## Setting the minimum direct gap of NaNO3 (R-3c) by adjusting the pressure

The task is to find the pressure that brings the minimum direct gap of NaNO3 (R-3c) to 3.287 eV within 0.005 eV. I use PBE in VASP 6.6.1 for each run. For the calculations, I am limited to 0, 1.5, 3 and 6 GPa.

Starting at 3 GPa, I get 3.312 eV. Too high. I need a second run to see which way to move, and at 6 GPa I obtain 3.350 eV. A linear estimate from the last two runs puts the target at about 1.0 GPa. I use the nearest setting, 1.5 GPa, and obtain 3.285 eV. With this I have met the target of 3.287 eV after three runs.

For reference, here are all the runs described above, in the order they were carried out.

```
pressure (GPa)  minimum direct gap (eV)
3                                 3.312
6                                 3.350
1.5                               3.285
```